# Finding the pressure that gives RbK2BiCl6 (Fm-3m) a chosen minimum direct gap

The pressure is varied for RbK2BiCl6 (Fm-3m). The aim is a minimum direct gap of 3.798 eV, with a tolerance of 0.008 eV. GPAW 26.7.0 computes each run with PBEsol. The available settings are 0, 1.5, 3 and 4.5 GPa. No others can be used.

At 0 GPa, the first run yields 3.848 eV.

An extreme setting was tried first. The value there is too high. Only one direction is left open. Setting 3 GPa is run next. It yields 3.782 eV.

The results at 0 GPa and 3 GPa bracket the target. We try 1.5 GPa, which lies in between. The value is 3.821 eV.

Setting 1.5 GPa and setting 3 GPa sit next to each other. Their results enclose 3.798 eV. Neither is within the tolerance. We report 3 GPa, which gives 3.782 eV. The target would be reached at about 2.4 GPa by linear interpolation.